Among 12 crystals that contain tellurium, a density of 12.192 g/cm³, within 0.100 g/cm³, is sought. Each candidate is calculated in turn with WC in SIESTA 5.4.2. The candidates and their known mean atomic mass are as follows.

```
candidate              mean atomic mass (u)
Ga2HgTe4 (I-4)                       121.49
Ga3CuP2Te2 (P-4m2)                    73.73
ZrRuTe (half-Heusler)                106.63
AlTe (rock salt)                      77.29
NbTeF2 (P4/mmm)                       64.63
CdTe (rock salt)                     120.00
PtTe (NiAs type)                     161.34
GaAgTe2 (I-42d)                      108.20
ZnAlSbTe (R3m)                        85.43
MgTe (NiAs type)                      75.95
Cd2TeSe (P4/mmm)                     107.85
SnTe (rock salt)                     123.16
```

For crystals that contain tellurium, earlier results link a higher mean atomic mass to a higher density in most cases. The choice follows this rule.

The search starts with Ga2HgTe4, which gives 6.312 g/cm³.

The result lies below the target, so PtTe is tried next, as its mean atomic mass is higher (161.34 u). It gives 12.200 g/cm³.

This is within the tolerance, and the search stops at this crystal after two runs.